Among 15 crystals that contain tin, we look for a minimum direct gap of 0.7 eV, within 0.1 eV, by computing one candidate at a time with PBE in Quantum ESPRESSO. The following table collects the mean nearest-neighbour distance of each candidate as obtained in earlier calculations.

| candidate | structure | mean nearest-neighbour distance (Å) |
|---|---|---|
| HfSn3O8 | Cmmm | 2.09 |
| Mg2ZrSnO6 | P4/mmm | 2.18 |
| BaSc2SnO6 | R32 | 2.07 |
| Si2GeSnO8 | Pmmm | 1.84 |
| TiGe2SnO6 | R3m | 1.96 |
| WSnO5 | Pm | 1.90 |
| TiSnPb2O6 | Imm2 | 2.06 |
| GeSnTeSe | Cm | 2.81 |
| SnPbO3 | P4mm | 2.16 |
| SnC | R3m | 2.20 |
| Ge2SnTe3 | I4/mmm | 2.99 |
| NaLaSn2O6 | I-42m | 2.17 |
| RbSnIBr2 | P4/mmm | 3.21 |
| Ti2SnPbO6 | P4mm | 1.97 |
| Sr2SnPbO6 | I4/m | 2.20 |

The choice of candidates follows a trend seen in earlier results for crystals that contain tin. In these, a larger mean nearest-neighbour distance usually comes with a smaller minimum direct gap. The search begins with TiSnPb2O6, which yields 2.4 eV. A larger mean nearest-neighbour distance should lower the result, so we calculate Ge2SnTe3, with 2.99 Å, and find 0.2 eV. A straight line through the last two results puts the target at a mean nearest-neighbour distance of about 2.78 Å. Of the remaining candidates, GeSnTeSe comes closest (2.81 Å) and gives 0.2 eV. A smaller mean nearest-neighbour distance should raise the result, so we calculate SnC, with 2.20 Å, and find 0.7 eV. This makes it the crystal sought, and the search stops here.